Selecting one of the films that contain platinum by its density of states near the Fermi level

This experiment searches 13 films that contain platinum for a density of states near the Fermi level of 2.2 states/eV per atom, allowing 0.1 states/eV per atom either way. Each candidate is calculated separately with PBE, using Quantum ESPRESSO. The table below summarises the mean nearest-neighbour distance for each candidate, taken from earlier calculations.

<table>
<tr><th>candidate</th><th>crystal structure</th><th>film</th><th>mean nearest-neighbour distance (Å)</th></tr>
<tr><td>Pt3Ir(110)</td><td>P4/mmm</td><td>7.9 Å</td><td>2.701</td></tr>
<tr><td>NiPtGe2(100)</td><td>Pmn2_1</td><td>3.6 Å</td><td>2.492</td></tr>
<tr><td>PdPt3(111)</td><td>Cu3Au type</td><td>6.9 Å</td><td>2.781</td></tr>
<tr><td>CuPt(11-20)</td><td>WC type</td><td>8.2 Å</td><td>2.588</td></tr>
<tr><td>HgPd2Pt(010)</td><td>C2/m</td><td>7.3 Å</td><td>2.725</td></tr>
<tr><td>VPt2(001)</td><td>–</td><td>13 Å, Pt at the surface</td><td>2.702</td></tr>
<tr><td>PtIrSi2(001)</td><td>P2_1/m</td><td>6.1 Å</td><td>2.396</td></tr>
<tr><td>PdPtSi2(010)</td><td>Pmc2_1</td><td>12.1 Å</td><td>2.416</td></tr>
<tr><td>Pt2SiGe(010)</td><td>P2_1/m</td><td>7.3 Å</td><td>2.414</td></tr>
<tr><td>PtGe(100)</td><td>Pnma</td><td>5.8 Å</td><td>2.504</td></tr>
<tr><td>PtSi4(101)</td><td>P4/nbm</td><td>7.3 Å</td><td>2.417</td></tr>
<tr><td>CoNiPt(010)</td><td>Imm2</td><td>9.1 Å</td><td>2.522</td></tr>
<tr><td>Fe3CoPt(0001)</td><td>–</td><td>8 Å, Pt at the surface</td><td>2.445</td></tr>
</table>

In earlier results for films that contain platinum, those with a larger mean nearest-neighbour distance mostly also had a higher density of states near the Fermi level. This trend is used to decide which candidate to try next.

The first candidate is Pt2SiGe(010), with a density of states near the Fermi level of 0.4 states/eV per atom. Because the last result falls short of the target, PdPt3(111) is taken next for its larger mean nearest-neighbour distance of 2.781 Å. Its result is 2.2 states/eV per atom. With this the search is complete. This crystal meets the target of 2.2 states/eV per atom within the tolerance.